Looking among crystals that contain arsenic for a set transverse speed of sound

Of 15 crystals that contain arsenic, one is sought whose transverse speed of sound is 1.962 km/s, within 0.080 km/s. Runs use PBE in the unnamed code, one candidate after another.

The volume per atom of every candidate is already known from earlier calculations. The values are these.

| candidate | volume per atom (Å³) |
|---|---|
| In6SbAs2P3 (P31m) | 29.0 |
| Al5GaSb2As4 (Cm) | 25.6 |
| Ga2AsP (R3m) | 22.3 |
| Al5GaAs6 (P31m) | 23.5 |
| Al2AsP (P-4m2) | 22.1 |
| ZrAsPS6 (Pm) | 27.2 |
| Al2AsP (Cm) | 22.1 |
| K2TiAs2 (Ibam) | 32.1 |
| Al2AsP (C2) | 22.1 |
| GaInAs2 (Amm2) | 26.6 |
| Zn2Ge2AsP3 (C2) | 21.2 |
| AlGa4As5 (I-4m2) | 23.7 |
| Al4SbAs2P (P-42m) | 24.3 |
| Zr2AsP3S12 (Pm) | 26.2 |
| AlInBiAs (Pm) | 31.1 |

Earlier results for crystals that contain arsenic show that those with a larger volume per atom mostly have a lower transverse speed of sound. This guides the choice here, though the rule is drawn from crystals that contain arsenic only.

Starting with K2TiAs2, the result is 1.772 km/s.

Below the target, so the search moves to a smaller volume per atom. AlInBiAs, with 31.1 Å³, gives 1.954 km/s.

This crystal is the one sought. The search is complete after two runs.